A target formation energy and where to find it among crystals that contain hafnium

Here 15 crystals that contain hafnium are checked one at a time for a formation energy of -0.537 eV/atom, to within 0.100 eV/atom, using PBEsol in GPAW.

For reference, the table below gives the volume per atom of the candidates, taken from earlier calculations.

<table>
<tr><th>candidate</th><th>structure</th><th>volume per atom (Å³)</th></tr>
<tr><td>HfRh3</td><td>Cu3Au type</td><td>14.866</td></tr>
<tr><td>HfFe2MoSb2</td><td>R3m</td><td>17.196</td></tr>
<tr><td>HfSnO4</td><td>P2_1/c</td><td>12.361</td></tr>
<tr><td>Hf3NbN4</td><td>Pm-3m</td><td>11.200</td></tr>
<tr><td>ZrHfO4</td><td>P-4m2</td><td>10.966</td></tr>
<tr><td>HfNi</td><td>Cmcm</td><td>15.751</td></tr>
<tr><td>Hf2NbWGe8</td><td>Pmmm</td><td>16.359</td></tr>
<tr><td>Hf2NbC2N</td><td>P3m1</td><td>11.626</td></tr>
<tr><td>Hf2TiP2O</td><td>I4/mmm</td><td>15.418</td></tr>
<tr><td>CaHf2SnO6</td><td>P4/mmm</td><td>13.749</td></tr>
<tr><td>ZrHfIn2</td><td>P2_1/m</td><td>22.122</td></tr>
<tr><td>Mg3Hf2O7</td><td>Cmc2_1</td><td>11.280</td></tr>
<tr><td>HfTiPb2O6</td><td>P4mm</td><td>13.396</td></tr>
<tr><td>HfTaNbSi6</td><td>P2</td><td>14.832</td></tr>
<tr><td>LuHf2B6</td><td>R-3m</td><td>10.088</td></tr>
</table>

In earlier results for crystals that contain hafnium, the formation energy was mostly higher where the volume per atom was larger. This helps decide which candidate to try. The first candidate is ZrHfO4. Its formation energy comes out at -3.526 eV/atom. Since the result is too low, we turn to HfFe2MoSb2, which has a larger volume per atom (17.196 Å³). It gives -0.342 eV/atom. Drawing a straight line through the last two results, the target should lie near a volume per atom of 16.814 Å³. The closest remaining candidate is Hf2NbWGe8 (16.359 Å³), which gave -0.304 eV/atom. With Hf2NbWGe8 the result moved further from the target, so the volume per atom is only a rough guide. We continue. Since the result is too high, we turn to HfNi, which has a smaller volume per atom (15.751 Å³). It gives -0.520 eV/atom. That fits the target of -0.537 eV/atom. The crystal is found after four runs.